A wanted band gap sought among crystals of four elements

To identify which of 13 crystals of four elements reaches a band gap of 0.8 eV, within 0.2 eV, the candidates are calculated in turn with PBE in Quantum ESPRESSO.

For each candidate, the formation energy from earlier calculations is shown in the table.

```json
[
  {"candidate": "AlGa2In2N5", "structure": "C222", "formation energy (eV/atom)": -0.3692},
  {"candidate": "Y2MgAg2Sn", "structure": "P3m1", "formation energy (eV/atom)": -0.3776},
  {"candidate": "Zn2Cd2TeSe3", "structure": "Pmm2", "formation energy (eV/atom)": -0.5866},
  {"candidate": "B4SbAsP2", "structure": "R3m", "formation energy (eV/atom)": -0.0105},
  {"candidate": "Al2Ga3SbAs4", "structure": "R3m", "formation energy (eV/atom)": -0.3460},
  {"candidate": "Y4PClO4", "structure": "P2/m", "formation energy (eV/atom)": -3.0219},
  {"candidate": "SiGeSn2O8", "structure": "Pm", "formation energy (eV/atom)": -1.7563},
  {"candidate": "LiAlIr4O8", "structure": "F-43m", "formation energy (eV/atom)": -0.8972},
  {"candidate": "NaLiSO4", "structure": "P6_3", "formation energy (eV/atom)": -1.8242},
  {"candidate": "Sc4AlIn2N7", "structure": "Imm2", "formation energy (eV/atom)": -1.0922},
  {"candidate": "MgHfSi2O7", "structure": "C2", "formation energy (eV/atom)": -3.0033},
  {"candidate": "TiAl2PbO6", "structure": "P4/mmm", "formation energy (eV/atom)": -2.1531},
  {"candidate": "TiTaAlMo", "structure": "F-43m", "formation energy (eV/atom)": -0.2210}
]
```

For crystals of four elements, a higher formation energy has mostly been found together with a smaller band gap. The next candidate is chosen on this basis.

1. The first candidate is SiGeSn2O8, for which a band gap of 1.2 eV is obtained.
2. The result exceeds the target, and a candidate with a higher formation energy is therefore chosen, namely Sc4AlIn2N7 (−1.0922 eV/atom). It yields 1.1 eV.
3. As the value is too high, LiAlIr4O8 is calculated next, its formation energy being higher at −0.8972 eV/atom. The result is 0.9 eV.

This crystal is therefore the one sought, and the search is ended.